### Matching a target volume per atom within a set of crystals of space group P4/mmm that contain calcium

The 9 candidates are crystals of space group P4/mmm that contain calcium, and the aim is a volume per atom of 40.6 Å³ within 1.0 Å³. Calculations use PBEsol in VASP 6.6.1, one candidate per run.

Each candidate's mean atomic mass is known from the start. The values are as follows.

```
candidate  mean atomic mass (u)
Ca                           40
CaMgF4                       23
BaCaF4                       42
CaPdI4                      109
CaBI5                        98
CaScBr5                      69
CaMg                         32
CaBe                         25
CaSiH6                        9
```

Earlier results for crystals of space group P4/mmm that contain calcium show that those with a higher mean atomic mass mostly have a larger volume per atom. This was used to guide the choice.

A first calculation, for BaCaF4, gives 16.4 Å³. The value lies below the target. A higher mean atomic mass is therefore sought, and CaPdI4, at 109 u, gives 40.6 Å³. The crystal sought has been found.